### The band gap across crystals that contain tellurium: a search for one value

Our goal is a band gap of 1.1 eV, within 0.1 eV, among 15 crystals that contain tellurium. We compute the band gap of one candidate after another with DD-r2SCANH in VASP. The calculations start from crystal structures that r2SCAN has already relaxed. Below we list the mean atomic mass of the candidates, known beforehand.

\begin{tabular}{lr}
\hline
candidate & mean atomic mass (u) \\
\hline
ZnTe (zinc blende) & 96.49 \\
BeTe (zinc blende) & 68.31 \\
MgCdTe2 (R3m) & 97.98 \\
InCu2BTe4 (I-4) & 95.39 \\
AlAgSiTe4 (I-4) & 96.19 \\
Mg2AlCuTe4 (I-42m) & 81.19 \\
ZnBeTe2 (P-4m2) & 82.40 \\
Bi2TeO6 (Cmce) & 71.28 \\
TeSeO4 (Ima2) & 45.09 \\
AlAgSiTe2Se2 (C2) & 82.30 \\
Bi4TeSO4 (Cmmm) & 105.96 \\
TeO3 (R-3c) & 43.90 \\
IrSbTe (P2\_13) & 147.19 \\
La4TeSO4 (Cmmm) & 77.93 \\
Rb2Te (antifluorite) & 99.51 \\
\hline
\end{tabular}

Among crystals that contain tellurium, a higher mean atomic mass mostly goes with a smaller band gap, according to earlier results. This guides our next pick.

1. We begin the search with Mg2AlCuTe4 and obtain 2.7 eV.
2. That is too high, so we turn to a crystal with a higher mean atomic mass: Bi4TeSO4, with 105.96 u. It gives 1.0 eV.

So this is the crystal we want. The search takes two runs in total.